### Choosing among crystals of three elements to match a set effective hole mass

This page records a search among 10 crystals of three elements for an effective hole mass of 1.32 mₑ, with a tolerance of 0.04 mₑ. Each candidate is calculated in turn with PBE in FLEUR MaX-R8.1. Structures were not relaxed in these runs but taken from a prior relaxation with r2SCAN. From previous calculations, the minimum direct gap of each candidate is as follows.

```
candidate  structure  minimum direct gap (eV)
LiNbO2      P6_3/mmc                    1.661
Ca2ZnP2       I4/mmm                    1.178
YTlS2           R-3m                    2.522
HfSiC2          P3m1                    1.357
K3NaH4          Pmmm                    2.984
InTlS2          R-3m                    1.157
ZrSiC2          P3m1                    0.888
LiAsSe2         C2/m                    0.459
YNbO4          P-4m2                    2.124
KAgBr2         P-3m1                    2.366
```

In earlier work on crystals of three elements, the effective hole mass has generally been larger where the minimum direct gap is larger, so we pick candidates with that in mind.

For ZrSiC2, the first candidate, the calculated effective hole mass is 0.38 mₑ.

This is below the target, so we move to a crystal with a larger minimum direct gap, namely YTlS2 (2.522 eV), which gives 0.34 mₑ.

Contrary to the rule of thumb, YTlS2 takes us further from the target. The minimum direct gap evidently does not decide everything, and we carry on. Since the value is too low, a crystal with a larger minimum direct gap comes next. That is K3NaH4, at 2.984 eV, and it yields 1.31 mₑ.

This is the crystal in question, found after three runs.